Pt2Se3S (P3m1): mean nearest-neighbour distance against share of Se replaced by Te

The task is to find the share of Se replaced by Te for which the mean nearest-neighbour distance of Pt2Se3S (P3m1) equals 2.6177 Å, allowing 0.0070 Å. Runs are done with LDA in SIESTA 5.4.2. Possible settings for the runs: 0, 33.3, 66.7 and 100 % only.

Run 1, at 0 %, gives 2.4827 Å.

A value below the target at the end of the range leaves only one direction open. The run with 66.7 % comes next and gives 2.5672 Å.

Still short of the target after the last step, so further in the same direction, to 100 %. Result: 2.6193 Å.

Inside the tolerance, so search finished. Total: three runs.

Interpolated between runs: 2.6177 Å exactly at roughly 99.0 %.